### Adjusting pressure to reach a target minimum direct gap in CaC2 (I4/mmm)

This search finds the pressure that brings the minimum direct gap of CaC2 (I4/mmm) to 2.086 eV, with a tolerance of 0.020 eV. All runs were done with PBEsol in CP2K. Only the settings 0, 2, 4, 6 and 8 GPa can be used here, so any value in between has to be judged from these runs.

Starting at 0 GPa, we obtain 2.192 eV.

Starting from an extreme setting, the first result was too high. Settings on that side are exhausted by definition, so we move inward to 2 GPa. The result there is 2.098 eV.

This is acceptably close to the target of 2.086 eV, so the search is complete.